The biaxial strain in the (010) plane at which the volume per atom of TiAl6Ru3 (Amm2) attains 13.948 Å³, within 0.030 Å³, was located by means of PET-MAD-S 1.6 calculations in UPET. Runs are available at -1, 0, +1 and +2 % and at no other settings.

An initial calculation at +2 % returned 14.531 Å³. The current result was too high, and given that stretching a crystal usually gives it more volume, the appropriate next setting was +1 %. This run returned 14.331 Å³.

The last two results, joined by a straight line, point to about −0.9 %. A calculation at the nearest available setting, −1 %, gave 13.930 Å³. With this value inside the tolerance, the search was concluded.